# Adjustment of the strain along [0001] under uniaxial stress to reach a chosen minimum direct gap for Si3Ge (P3m1)

The aim here is to find the strain along [0001] under uniaxial stress at which Si3Ge (P3m1) has a minimum direct gap of 0.493 eV, within 0.006 eV, using PBEsol calculations in Quantum ESPRESSO 7.5. Only the settings -1.5, -1, -0.5 and 0 % are available for runs in this workflow.

At 0 %, the initial run yields 0.621 eV.
The first run used a setting at the end of the available range, and its result was too high. Only settings on one side therefore remain, and the next to try is -1 %, which gives 0.539 eV.
A linear estimate from the last two results puts the target at roughly -1.56 %, so the next run is at -1.5 %. It gives 0.496 eV.
This meets the target of 0.493 eV within the tolerance, which concludes the search.